Adjusting the biaxial strain in the (0001) plane until AlGa2N3 (P3m1) has the wanted volume per atom

The task is to find the biaxial strain in the (0001) plane at which AlGa2N3 (P3m1) has a volume per atom of 11.402 Å³, within 0.010 Å³. I use PET-OMat-S+D3(BJ) calculations in UPET 0.3.1 for it. The available runs cover 0, +0.5, +1 and +1.5 %, with nothing in between.

At 0 %, the first run comes out at 11.135 Å³. The value so far is too low. Since stretching a crystal usually gives it more volume, I move to +1 %, which gives 11.312 Å³.

The linear estimate from the last two runs puts the target at about +1.51 %. At +1.5 %, the closest setting I can use, the value is 11.399 Å³. It falls within the tolerance, which ends the search after three runs.